Among 13 sheets that contain selenium, we look for an electron affinity of 3.65 eV, with a tolerance of 0.07 eV. The electron affinity is calculated with SCAN in VASP, one crystal after another. The crystal structures were relaxed beforehand with PBEsol. For each candidate the band gap is already known from earlier calculations:

```
candidate	band gap (eV)
GaIn5Te5Se	1.49
GeSe	0.99
W2MoSe6	1.71
GeSnSe3S	0.47
WMoSe4	1.66
Ge2SeS	1.20
SnSe	0.90
Bi3SbSe6	0.92
BiSbSe3	0.76
Bi3SbTe3Se3	0.59
Sn2SeS	1.14
GaIn5Te4Se2	1.92
MnBi2Se4	0.92
```

Among sheets that contain selenium, a larger band gap has in earlier results mostly gone with a smaller electron affinity, and we use this to pick the next candidate.

The search begins with GaIn5Te5Se. Its calculated electron affinity is 4.17 eV.

Since the value is too high, we move to W2MoSe6, which has a larger band gap (1.71 eV). The result is 3.63 eV.

This crystal is the one we were looking for.